Tuning the volume per atom of BN (zinc blende) by adjusting the share of N replaced by P

The question is simple: for which share of N replaced by P does the volume per atom of BN (zinc blende) come to 7.54 Å³, within a margin of 0.30 Å³? Calculations with MACE-MPA-0+D3(BJ) in MACE supply the answer. Any answer has to come from a short list, since runs are available at 0, 25, 75 and 100 % and nowhere in between.

The first run, at 100 %, gives 11.27 Å³. The search began at an extreme setting, and the result came out too high. That leaves settings on one side only. Trying 25 % next gives 7.45 Å³. The result is within the tolerance, so the search finishes after two runs.